A crystal with the wanted density among crystals of space group P-6m2 that contain bismuth

Using VASP 6.6.1 with PBE, candidates among 10 crystals of space group P-6m2 that contain bismuth are calculated one by one until one has a density of 10.20 g/cm³, within 0.20 g/cm³.

Already available for all candidates is the mean atomic mass:

| candidate | mean atomic mass (u) |
|---|---|
| Pd2BiAs | 124 |
| LiCo6Bi4 | 109 |
| In3Ni8Bi | 85 |
| ScAlBi2O6 | 59 |
| Cd3BiAs2P | 104 |
| Cr2BiP | 86 |
| Be3InBi2P | 84 |
| Mn2BiI | 111 |
| Pd2SnBi | 135 |
| Au2SnBi | 180 |

Guide for the choice: in earlier results for crystals of space group P-6m2 that contain bismuth, mean atomic mass and density mostly rise together.

Beginning with Be3InBi2P gives 6.31 g/cm³.

The result lies below the target. The next candidate therefore has a higher mean atomic mass: Pd2SnBi, at 135 u, which gives 10.20 g/cm³.

It meets the target of 10.20 g/cm³. This is the crystal sought.